We want the biaxial strain in the (001) plane at which Mn3SeS2 (I-4m2) has a mean nearest-neighbour distance of 2.4567 Å, give or take 0.0010 Å. The runs below use PBE in VASP. Only the following settings are available for the runs: -3.6, -2.4, -1.2 and 0 %.

The run at 0 % is the starting point, and it yields 2.4656 Å.

At this point the result is too high. The physics helps here: stretching a crystal usually moves its atoms apart. So -1.2 % is the sensible next step, and it returns 2.4593 Å.

The direction was right, but the change was too small. Going further, to -2.4 %, gives 2.4532 Å.

Neither -2.4 % nor -1.2 % is within the tolerance, although the target of 2.4567 Å sits between their results and no setting lies between them. The closest result belongs to -1.2 %: 2.4593 Å. A linear estimate places the target at about -1.7 %.